# A screen of crystals that contain iridium by density of states near the Fermi level

To find a crystal with a density of states near the Fermi level of 1.07 states/eV per atom within 0.03 states/eV per atom among 11 crystals that contain iridium, candidates are calculated one after another with rSCAN in VASP. The calculations rest on structures relaxed earlier with r2SCAN.

The mean atomic mass of each candidate is already known and listed below.

| candidate | mean atomic mass (u) |
|---|---|
| NiIr2 (Immm) | 147.7 |
| Ir4SiGe3 (Pm) | 126.9 |
| ZrNbIr2 (Amm2) | 142.1 |
| Hf2TiIrSi4 (Pm) | 88.7 |
| TiIr3Ru3Mo (P4mm) | 128.0 |
| TiCo2Ir (P4/mmm) | 89.5 |
| Ni2Ir3RuSi3 (P3m1) | 97.7 |
| Ba2TaIrO6 (P4/mmm) | 74.4 |
| Ni2Ir2SiGe3 (Pm) | 93.5 |
| IrO2 (fluorite) | 74.7 |
| FeNi2Ir3Si3 (P3m1) | 92.7 |

Within crystals that contain iridium, those with a higher mean atomic mass have mostly shown a higher density of states near the Fermi level in earlier results, and the selection follows this rule.

IrO2 comes first and gives 0.45 states/eV per atom. The next candidate, Ir4SiGe3, has a higher mean atomic mass of 126.9 u, chosen because the last result was too low. Its result is 0.49 states/eV per atom. Since the result falls short of the target, the next choice is NiIr2, whose mean atomic mass of 147.7 u is higher. It yields 1.08 states/eV per atom. This is the crystal that matches 1.07 states/eV per atom, found after three runs.